# A search of crystals that contain phosphorus for a specified minimum direct gap

We sought, among 12 crystals that contain phosphorus, a crystal with a minimum direct gap of 4.03 eV to within 0.10 eV. Candidates were calculated one after another with HSE06 using PySCF. The structures entering these calculations had been optimized with PBE.

The following table gives the known mean atomic mass of each candidate.

```
candidate,structure,mean atomic mass (u)
AlP,zinc blende,29.0
Ga3As2P,P3m1,65.0
In2AsP,R3m,83.9
Al2AsP,R3m,40.0
Ga4Sb2AsP,Pm,78.5
AlInP2,R3m,50.9
AlGaIn2P4,P-4m2,56.3
In4SbAsP2,P-42m,89.7
Al2AsP,P3m1,40.0
Li3LaBiP,P3m1,66.6
AlGaIn2As2P2,Pm,67.3
AlGaInP3,P3m1,50.7
```

Earlier results for crystals that contain phosphorus show that those with a higher mean atomic mass mostly have a smaller minimum direct gap. This trend was used to guide the choice among the candidates.

The search started with In4SbAsP2, whose minimum direct gap comes out as 0.16 eV. The value lies below the target. The next candidate, Al2AsP (R3m), has a lower mean atomic mass of 40.0 u and gives 2.92 eV. As the result falls short of the target, we turned to a crystal with a lower mean atomic mass, namely AlP (29.0 u), which yields 4.05 eV. This agrees with the target of 4.03 eV within the tolerance, so this crystal is the one sought, identified after three runs.